The aim was a transverse strain of 0.930 % for Ni4AgAuSn4 (Pm), within 0.090 %, by adjusting the strain along [010] under uniaxial stress. All runs were LDA calculations in the unnamed code. I should mention that I'm limited to -2.4, -1.2, +1.2 and +2.4 %, and runs at any other setting aren't possible.

To begin with I did a run at +1.2 % and got −0.423 %. Because a crystal that is stretched in one direction usually shrinks across it, a value that is too low tells you which side of the range to search. I therefore went to −1.2 % and got 0.423 %. Going by a straight line through the two most recent runs, the target should lie near −2.6 %. I used the nearest available setting, −2.4 %, which gave 0.908 %. That falls within the tolerance, so no further runs were needed.